At which biaxial strain in the (001) plane does the band gap of HfO2 (I4_1/amd) reach 6.345 eV, to within 0.010 eV? Calculations with G0W0@PBEsol in VASP are used to find out. Before these calculations, the structures were relaxed with PBEsol. The choice of settings is limited to -1, -0.5, 0, +0.5 and +1 %, and no further values can be calculated.

The first run, at 0 %, gives 6.449 eV.

The result exceeds the target, but it does not tell us which way to go. A second run at +0.5 % gives 6.383 eV.

A straight line through the last two runs reaches the target at about +0.79 %. The nearest available setting is +1 %, which gives 6.316 eV.

The search ends without a setting that fits. Between +0.5 % and +1 %, which sit next to each other among the available settings, the results bracket 6.345 eV but both miss the tolerance. The nearer one is +1 %, giving 6.316 eV, and a straight-line estimate places the target at about +0.78 %.